## Selecting from crystals that contain tantalum by bulk modulus

We search 16 crystals that contain tantalum for a bulk modulus of 229.0 GPa. The tolerance is 7.0 GPa. Candidates are calculated one after the other with PET-OMAD-S in UPET. Known values of formation energy from earlier calculations:

| candidate | structure | formation energy (eV/atom) |
|---|---|---|
| TaW2Mo2 | Fmm2 | -0.0325 |
| TaReWP3 | Cm | -0.5785 |
| Ta5NbC6 | P-3m1 | -0.6803 |
| TaNbWMoAs8 | Cm | -0.3861 |
| Ta2NbB6 | R-3m | -0.7458 |
| TaVSi2As2 | P4mm | -0.5516 |
| Ta3Nb5N8 | Pm | -1.3196 |
| TaW | CsCl type | -0.0744 |
| Zr3Ta2C5 | R-3m | -0.9022 |
| ZrTaV4 | Cm | -0.0118 |
| Ta2WCN2 | Pm | -0.7156 |
| YTaC2 | R-3m | -0.5737 |
| TiTa4Mo5 | P4/mmm | -0.1421 |
| Ta2Nb2VN5 | P-6m2 | -1.3343 |
| ScTi6Ta | P-6m2 | 0.0586 |
| Ta2VB6 | R-3m | -0.7300 |

Among crystals that contain tantalum, those with a higher formation energy mostly have a lower bulk modulus, according to earlier results. The search uses this trend.

A first calculation, for Ta2Nb2VN5, gives 309.7 GPa. Too high, so a crystal with a higher formation energy is tried: Ta2NbB6, at -0.7458 eV/atom, which gives 263.8 GPa. By a straight line through the last two points, the target lies near a formation energy of -0.2996 eV/atom. We take TaNbWMoAs8, with -0.3861 eV/atom, and obtain 138.8 GPa. A linear estimate from the last two results points to a formation energy near -0.6457 eV/atom. The closest remaining candidate is Ta5NbC6 (-0.6803 eV/atom). Its result is 300.8 GPa. A straight line gives about -0.5499 eV/atom for the formation energy. Among the remaining crystals, TaVSi2As2 (-0.5516 eV/atom) is nearest. The result is 156.2 GPa. Linear estimate: a formation energy of about -0.6164 eV/atom. Nearest remaining candidate: TaReWP3, at -0.5785 eV/atom. Result: 233.1 GPa. The tolerance is met. The search is complete after six runs.